**W3MoSi8 (Cmmm): adjusting biaxial strain in the (100) plane to obtain a required mean nearest-neighbour distance**

The mean nearest-neighbour distance of W3MoSi8 (Cmmm) is to be brought to 2.600 Å, within 0.001 Å, by adjusting the biaxial strain in the (100) plane. All runs use PET-MAD-S 1.6 in UPET. The runs were restricted to -0.5, 0, +0.5 and +1 %, and no other settings can be evaluated.

The first run, at 0 %, gives 2.587 Å. At this stage the result is too low. It is known that stretching a crystal usually moves its atoms apart. The search therefore moves to +1 %, where the value is 2.600 Å. With this result inside the tolerance, the search stops.